In this exercise we search among 11 crystals of space group C222 for one whose density is 6.53 g/cm³ within 0.20 g/cm³. Each candidate is calculated in turn with PBEsol in VASP.

The table below gives the mean atomic mass of each candidate, which is known in advance.

```
candidate,mean atomic mass (u)
Hf2TiSi6,63.7
HfTi2VO8,37.8
Ti2NbVSi8,38.7
La4Te2S3O,92.3
In2Ag5Au,120.7
ZrV3Si8,39.1
Ge3SnO8,38.7
Ti2TaNbO8,41.5
YCoNi3B,55.8
Y3AlGa3InN8,45.6
Ta2NbGe6,99.0
```

For crystals of space group C222, earlier results indicate that mean atomic mass and density mostly rise together: those with a higher mean atomic mass tend to have a higher density. We let this steer the search.

We start with Ge3SnO8, for which the calculation gives 5.69 g/cm³. That falls short, so we pick a candidate with a higher mean atomic mass, namely Y3AlGa3InN8 (45.6 u), which yields 6.46 g/cm³. This crystal is therefore the one we were looking for.